The pressure at which the band gap of InF3 (R-3c) equals 4.358 eV, to within 0.009 eV, is found by calculations in Quantum ESPRESSO with AM05. The geometries come from an earlier relaxation with r2SCAN. Admissible settings: 0, 5, 10 and 15 GPa. No intermediate values can be computed.

First run: 0 GPa, result 4.172 eV. The first run, made at the end of the available range, gave too low a value. This leaves the settings on one side only. Of these, 5 GPa is next, and it yields 4.223 eV.

Fitting a straight line to the last two runs gives roughly 18.2 GPa. The closest setting is 15 GPa, where the value is 4.352 eV. The tolerance is met, so no further run is needed.